Among 14 sheets that contain silicon, I look for one with a band gap of 5.08 eV, within 0.08 eV, calculating one candidate at a time with PBE+D3(BJ) in VASP.

Earlier calculations give the mean nearest-neighbour distance for each candidate, listed below.

| candidate | form | mean nearest-neighbour distance (Å) |
|---|---|---|
| SiS2 | single layer | 2.1543 |
| SiP | 2 layers | 2.2642 |
| V2MoSiO10 | single layer | 1.6741 |
| Si3As2O9 | 2 layers | 1.6592 |
| SiPbN2 | single layer | 1.8921 |
| SiPbAs2 | 2 layers | 2.4612 |
| Mg2SiSe6S | 3 layers | 2.3319 |
| CdSiS3 | single layer | 2.4193 |
| ZnSiS3 | single layer | 2.3065 |
| BeSiTeC | 4 layers | 2.0186 |
| CrSiTe3 | 2 layers | 2.5216 |
| PtSiTeSe2S | single layer | 2.4330 |
| ZnSiGe2Te2 | single layer | 2.5053 |
| SiPbCS | 2 layers | 2.0326 |

The choice follows a trend from earlier results for sheets that contain silicon: a larger mean nearest-neighbour distance mostly comes with a smaller band gap. The first candidate is CdSiS3, with a band gap of 0.00 eV. Too low, so I move to a smaller mean nearest-neighbour distance. Si3As2O9 has 1.6592 Å and comes out at 5.07 eV. This lies within the tolerance, so the search ends with this crystal after two runs.